## Matching of a target density within a set of crystals with the rutile structure that contain oxygen

A density of 9.8 g/cm³, within 0.2 g/cm³, is sought among 12 crystals with the rutile structure that contain oxygen. For this purpose, the candidates are calculated individually with MACE at the MACE-MPA-0 level. For all candidates, the mean atomic mass is available beforehand. The values are listed below.

| candidate | mean atomic mass (u) |
|---|---|
| GeO2 | 35 |
| SbO2 | 51 |
| NbO2 | 42 |
| PbO2 | 80 |
| OsO2 | 74 |
| SnO2 | 50 |
| HfO2 | 70 |
| ZrO2 | 41 |
| PdO2 | 46 |
| VO2 | 28 |
| TaO2 | 71 |
| SiO2 | 20 |

Candidates were chosen with reference to earlier results for crystals with the rutile structure that contain oxygen, which show that a higher mean atomic mass mostly goes with a higher density. The first candidate is VO2, for which a density of 4.4 g/cm³ is obtained. Since the value is too low, the search moves to a higher mean atomic mass. For OsO2, with 74 u, 11.3 g/cm³ is obtained. The straight line through the latest two results reaches the target near a mean atomic mass of 64 u. HfO2, whose mean atomic mass of 70 u is the closest of the remaining candidates, is calculated next and gives 9.1 g/cm³. A straight line through the last two results places the target at a mean atomic mass of about 71 u. Of the remaining candidates, TaO2 (71 u) comes closest and gives 9.9 g/cm³. This is within the tolerance of the target, 9.8 g/cm³, and this crystal is therefore identified as the one sought. The search ended after four runs.